## Screening crystals that contain vanadium by bulk modulus

This entry identifies which of 13 crystals that contain vanadium has a bulk modulus of 241 GPa, within 8 GPa. It calculates the bulk modulus for one candidate at a time with HSE06 in the unnamed plane-wave code.

For each candidate, the formation energy is already known from earlier calculations:

```
candidate  structure  formation energy (eV/atom)
V6CN2          P-31m                     -0.9539
V2Ga          I4/mmm                     -0.2896
TaV3C4         Pm-3m                     -0.5412
V2Pd          P4/nmm                     -0.2613
VPt2            Immm                     -0.6433
TaV2N3           R32                     -1.2892
Ti2VC3         P-3m1                     -0.8877
VMo3N4         P-3m1                     -0.5834
NbVMo2         F-43m                     -0.0790
V6SnSb          Pm-3                     -0.2636
VMoSi2C4        P3m1                      0.0615
V6SnPb          Pm-3                     -0.0045
V6GeSn          Pm-3                     -0.2736
```

For crystals that contain vanadium, earlier results link a higher formation energy to a lower bulk modulus in most cases. The choice of the next candidate follows this trend.

The first candidate is VMo3N4. Its bulk modulus is 387 GPa.

Too high. A candidate with a higher formation energy follows, namely VMoSi2C4 at 0.0615 eV/atom, and yields 236 GPa.

This matches the target of 241 GPa, and the search ends after two runs.